Search for ScTaV2Re2 (Imm2): at what pressure is the density equal to 12.122 g/cm³, within 0.030 g/cm³? Each run is a CHGNet 0.3.0 calculation in the chgnet package. Runs are available only at 0, 4, 8 and 12 GPa.

The search starts at 0 GPa. The result is 11.889 g/cm³. The value is too low, and pressure raises the density. So 8 GPa comes next. It gives 12.352 g/cm³. A linear estimate from the last two runs puts the target at about 4.0 GPa. The next run is at 4 GPa, the nearest setting. Result: 12.116 g/cm³. This is within the tolerance. The search ends.